At what strain along [001] under uniaxial stress does the minimum direct gap of SiGeO4 (Cmmm) come to 2.86 eV, within 0.02 eV? To find out, calculations were run with PBEsol in Quantum ESPRESSO. Calculations are available only at the settings -1.2, 0, +1.2 and +2.4 %.

Starting at 0 %, the calculation produces 3.12 eV. A second point is needed, as the value is too high but one run cannot show which way to go. At +2.4 %, the result is 2.87 eV. That result is within the tolerance, and the search is complete after two runs.